This section determines, by HSE06@PBE calculations in GPAW, the biaxial strain in the (111) plane for which the minimum direct gap of ZnO (zinc blende) is 2.41 eV, within 0.01 eV. The crystal structures were relaxed beforehand with PBEsol, a different method from the one used for these values. The setting can take only the values 0, +1, +2 and +3 %, and no others are available for calculation.

The initial run is made at 0 % and gives 2.46 eV. At the limit of the range the value obtained was higher than required. The search therefore moves inward to +1 %, for which the calculation gives 2.41 eV. As this is within the tolerance of the target value, no further runs were made. The search required two runs.